A crystal with a band gap of 0.635 eV, to within 0.060 eV, is to be found among 13 crystals that contain arsenic. Each candidate is calculated in turn with LAK in VASP. The structures used here were obtained beforehand by relaxation with PBE. Below, the mean atomic mass, already known for every candidate, is listed.

```
candidate          mean atomic mass (u)
GaIn4Sb2As3 (R3m)                   100
WAs2 (I4/mmm)                       111
AlGaIn2As4 (Pm)                      78
Al4Sb3As (P-43m)                     69
Mg2AsI (R3m)                         63
GaInAsN (R3m)                        68
Al5Sb3As2 (I-4m2)                    65
AlGaIn3As5 (Cm)                      82
AlIn4BAs6 (C222)                     79
B2SbAs (P3m1)                        55
KAsO2 (R-3m)                         37
Ga4BiAs3 (P-4m2)                     89
CaGa2As2 (R-3m)                      66
```

Earlier results for crystals that contain arsenic show that those with a higher mean atomic mass mostly have a smaller band gap. This was used to guide the choice of candidates.

Mg2AsI is calculated first. A band gap of 1.442 eV is obtained.

With the result too high, Ga4BiAs3 is taken next, as its mean atomic mass of 89 u is higher. It gives 0.000 eV.

A straight line through the last two results puts the target at a mean atomic mass of about 78 u. Of the remaining candidates, AlGaIn2As4 comes closest with 78 u, and it gives 0.706 eV.

The straight line through the two latest results indicates a mean atomic mass of about 79 u. Among those left, AlIn4BAs6, at 79 u, is nearest. It yields 0.658 eV.

The target 0.635 eV is thereby met, so this crystal was taken as the one looked for.